**Crystals that contain molybdenum screened for a given formation energy**

This search went through 11 crystals that contain molybdenum to find one with a formation energy of -2.2873 eV/atom, within 0.0500 eV/atom, with the formation energy obtained for each candidate in turn from PBEsol calculations in GPAW. We started from the mean nearest-neighbour distance of the candidates, which earlier calculations had already provided, as given below.

```
candidate           mean nearest-neighbour distance (Å)
TiMoN2 (Pnnm)                                    2.1318
In6FeMo (C2/m)                                   2.8792
Mo2SiC (R-3m)                                    2.2454
HfMoN2 (Pmmn)                                    2.1773
Fe2CoMo3B3 (Amm2)                                2.2107
GaMo3 (Pm-3n)                                    2.5302
W3Mo (P-1)                                       2.7239
Ta3Al2Mo3C4 (P3m1)                               2.2450
Ga6FeMo (C2/m)                                   2.6472
NbMoO5 (Amm2)                                    1.8850
AlRu2Mo (Heusler)                                2.6229
```

Among crystals that contain molybdenum, earlier results indicated that the formation energy was mostly higher where the mean nearest-neighbour distance was larger. The search was guided by this. Fe2CoMo3B3 was taken first, and its formation energy came out at -0.4335 eV/atom. Since the value was too high, the next candidate had a smaller mean nearest-neighbour distance. This was NbMoO5, with a mean nearest-neighbour distance of 1.8850 Å, and it gave -2.3205 eV/atom. This was the crystal we had been looking for, and the search ended there.